The question here is at which pressure the lattice parameter a of HfNiSi2 (Pmma) reaches 7.117 Å, within 0.002 Å. We answer it with PBE calculations in GPAW. Only the settings 0, 3, 6 and 12 GPa can be computed, and the search is restricted to these values.

The first run, at 0 GPa, gives 7.158 Å. The result so far is too high, and pressure usually shortens the lattice parameters. On that basis the search continues with 6 GPa, which returns 7.131 Å. The last two points, joined by a straight line, suggest about 9.1 GPa. We take the nearest available setting, 12 GPa, which gives 7.118 Å. This meets the target of 7.117 Å within the tolerance, so no further runs are needed.

Below, the same runs are set out in a single table, in the order in which they were carried out.

```
pressure (GPa)  a (Å)
0               7.158
6               7.131
12              7.118
```